To find the strain along [0001] under uniaxial stress for which the volume per atom of Li2TaNbO6 (R-3) equals 10.307 Å³ within 0.004 Å³, we run a series of LDA calculations in Quantum ESPRESSO 7.5. The choice is restricted to the settings 0, +0.8, +1.6 and +2.4 %, since runs are possible at these values only.

We start at +2.4 %, which gives 10.335 Å³. So far the value is too high. Since stretching a crystal usually gives it more volume, the next run moves to the side that this points to, with +0.8 %, and gives 10.277 Å³. From a linear estimate based on the last two runs, the target lies at about +1.63 %. Running at +1.6 %, the nearest available setting, yields 10.306 Å³. Since this lies within the tolerance, no further runs are needed.